# Search among crystals of space group Pmm2 for a given minimum direct gap

We screen 8 crystals of space group Pmm2 for a minimum direct gap of 0.85 eV, within 0.05 eV, calculating one candidate after another with optB88-vdW in CP2K 2026.2. Structural relaxation preceded these calculations and was done with PBE+D3(BJ). The candidates, with their known mean atomic mass:

| candidate | mean atomic mass (u) |
|---|---|
| W3MoTe4Se4 | 123 |
| W3MoSe4S4 | 91 |
| W3MoSe8 | 107 |
| W2TeSe3 | 122 |
| WMo3S8 | 61 |
| AlB3N4 | 14 |
| W3MoS8 | 75 |
| HfTiGe2O8 | 42 |

For crystals of space group Pmm2, earlier results show that a higher mean atomic mass mostly goes with a smaller minimum direct gap, and the choice of candidates follows this. The search begins with W3MoSe8, at 1.07 eV. The value is above the target. A candidate with a higher mean atomic mass, W2TeSe3 at 122 u, gives 0.89 eV. This is within tolerance of the target, 0.85 eV, so this crystal is the one sought. The search took two runs.